Selecting one of the crystals that contain tellurium by its minimum direct gap

The question here is which of 11 crystals that contain tellurium has a minimum direct gap of 1.730 eV, to within 0.030 eV. I calculated the minimum direct gap of the candidates one after another with rev-vdW-DF2, using Quantum ESPRESSO. Earlier calculations provide the formation energy for each of the candidates. These values are collected in the table below.

| candidate | structure | formation energy (eV/atom) |
|---|---|---|
| Bi6Te3Se4S2 | Cm | −0.3185 |
| Mo2Te3Se | Pmn2_1 | −0.3236 |
| W2TeSe3 | Pmn2_1 | −0.4054 |
| Ge8Te4Se3S | Pm | −0.1563 |
| W2Te3S | Cm | −0.2295 |
| As2Te2Se | R-3m | −0.0647 |
| GeBi4Te6S | P-3m1 | −0.2508 |
| Mg2Sc2Te2S3 | P-3m1 | −1.3013 |
| GeSnBi4Te8 | C2/m | −0.2181 |
| Ge2Sb4Te7Se | Cm | −0.1188 |
| PbSb2Te4 | R-3m | −0.2011 |

For crystals that contain tellurium, previous results indicate that the minimum direct gap is mostly smaller when the formation energy is higher. This guided my selection.

I began with PbSb2Te4 and found a minimum direct gap of 0.174 eV. The value falls short of the target. I therefore chose a candidate with a lower formation energy, namely Mg2Sc2Te2S3 (−1.3013 eV/atom), and obtained 1.728 eV. This agrees with 1.730 eV within the tolerance, so no further candidates needed to be examined.